We wish to identify which of 14 crystals of space group Pm-3m comes within 0.7 Å³ of a volume per atom of 24.4 Å³. Each candidate is calculated separately in UPET with PET-OMat-S.

The table below gives the mean atomic mass of each candidate, which is known in advance.

| candidate | mean atomic mass (u) |
|---|---|
| Mn3GaC | 49 |
| CdPb3Se4 | 131 |
| GaCd3N | 84 |
| Ni3NCl3 | 42 |
| Ca3PCl3 | 37 |
| Mn4P | 50 |
| Co3NiH4 | 30 |
| CdSn3O4 | 67 |
| Gd3AlC | 102 |
| Ge | 73 |
| Hf4C3N | 96 |
| GaCo3N | 52 |
| Sb | 122 |
| CoRu3Si8 | 49 |

Within crystals of space group Pm-3m, earlier results show that the volume per atom is mostly larger when the mean atomic mass is higher. This observation guides the choice that follows. To begin with, we calculate CoRu3Si8 and find a volume per atom of 14.7 Å³. The result falls short of the target. Following the rule of thumb, we move to a higher mean atomic mass and calculate Hf4C3N, whose mean atomic mass is 96 u. The result is 12.3 Å³. Contrary to the rule of thumb, Hf4C3N moves the result away from the target. We should keep in mind that other factors besides the mean atomic mass play a part. We are below the target, so we look for a higher mean atomic mass. The choice falls on CdPb3Se4, with 131 u, which gives 28.7 Å³. From a straight line through the last two results we estimate a mean atomic mass of about 122 u. The best match among the remaining crystals is Sb (122 u), for which we find 29.6 Å³. The result for Sb has moved away from the target, contrary to the rule of thumb. This shows that the mean atomic mass is not the only factor that matters. Since the value is too high, the next candidate should have a lower mean atomic mass. We take Gd3AlC (102 u) and find 24.0 Å³. This crystal therefore meets the target of 24.4 Å³, and the search is complete. It took five runs.